For Ti2AlMo (Heusler), the thickness of a film with (110) faces is to be found at which the density of states near the Fermi level comes to 1.13 states/eV per atom, with a tolerance of 0.03 states/eV per atom. The runs are done with PBEsol in VASP. Runs may be carried out at 4.4, 6.7, 8.9 and 11.1 Å, and at no other settings.

At 8.9 Å, a value of 1.03 states/eV per atom is found in the first run. The result is too low, and the direction cannot be told from a single run. At 4.4 Å, 1.57 states/eV per atom is then found. With the target between the values at 4.4 Å and 8.9 Å, 6.7 Å is chosen. This yields 1.12 states/eV per atom. With this, the target of 1.13 states/eV per atom is met within the tolerance, and the search is ended.

All runs described above are listed in the table below, in the order in which they were carried out.

| thickness (Å) | DOS within 0.2 eV of the Fermi level (states/eV per atom) |
|---|---|
| 8.9 | 1.03 |
| 4.4 | 1.57 |
| 6.7 | 1.12 |